Following the density of SiGe3O8 (R-3) as the biaxial strain in the (10-10) plane changes, up to the target value

We want the biaxial strain in the (10-10) plane at which SiGe3O8 (R-3) has a density of 6.27 g/cm³, give or take 0.02 g/cm³. To find it we run r2SCAN calculations with VASP 6.6.1. We're limited here, because the only settings available for a run are -3, -2, -1 and 0 %.

We start at -1 %, which gives 6.32 g/cm³. The value so far is too high, and since stretching a crystal usually lowers its density, the next setting to try is 0 %, which gives 6.23 g/cm³. Neither neighbouring setting does the job. The result for -1 % and the one for 0 % bracket the target of 6.27 g/cm³, but both are outside the tolerance, so the search stops without a match. The nearer one is 0 %, at 6.23 g/cm³, and interpolating linearly between them puts the target at about -0.4 %.